At which biaxial strain in the (110) plane does the in-plane stress of K3NbO8 (I-42m) reach -0.538 GPa, within 0.100 GPa? Calculations with PBEsol in VASP answer this. The accessible settings are limited to -2, -1, +1 and +2 %.

The first run, at -2 %, gives -1.223 GPa. Because more stretching needs more tensile stress, a value that is too low calls for a move to -1 %. That setting gives -0.563 GPa. This meets the target within the tolerance, and no further runs are needed.